Biaxial strain in the (0001) plane needed for a given density in W3MoS8 (P-6m2)

The aim is to find the biaxial strain in the (0001) plane at which W3MoS8 (P-6m2) has a density of 6.910 g/cm³, within 0.020 g/cm³. Method: PBE+D3(BJ) in VASP. Runs are possible only at the following settings: -1.2, 0, +1.2 and +2.4 %.

The search starts at 0 %, with a result of 7.199 g/cm³.

+1.2 % comes next, because stretching a crystal usually lowers its density and the value so far is too high. It gives 7.057 g/cm³.

By a straight line through the last two points, the target lies at about +2.4 %. +2.4 % is the nearest setting and gives 6.918 g/cm³.

That result is close enough to 6.910 g/cm³. The search stops after three runs.